We need the biaxial strain in the (0001) plane that brings the volume per atom of ZrPt2Se6 (P-3m1) to 22.141 Å³, within 0.050 Å³. Runs are made with rev-vdW-DF2 in VASP 6.6.1. The calculations cover -2.4, -1.2, 0, +1.2 and +2.4 %. No other settings are available.

We begin at -1.2 % and get 22.033 Å³. Current result: too low. From physics, stretching a crystal usually gives it more volume. So the search moves to +1.2 %. Result: 22.511 Å³. The results at -1.2 % and +1.2 % bracket the target. We run at 0 %. Result: 22.271 Å³. The search ends without a match. -1.2 % and 0 % are neighbours, and their results bracket 22.141 Å³. Both miss the tolerance. The closest is -1.2 % at 22.033 Å³. Linear interpolation puts the target near -0.7 %.